At which biaxial strain in the (110) plane does the density of Rh (fcc) reach 12.1 g/cm³, within 0.1 g/cm³? Calculations with r2SCAN in the unnamed plane-wave code answer this. Only the settings -2, -1, 0, +1 and +2 % are available for runs.

A first run at 0 % gives 12.5 g/cm³. The value so far is too high. It is known that stretching a crystal usually lowers its density. The next run therefore used +1 % and gave 12.3 g/cm³. A straight line through the last two runs reaches the target at about +2.0 %. The nearest available setting is +2 %. It gives 12.1 g/cm³. The value falls within the tolerance. The search took three runs in all.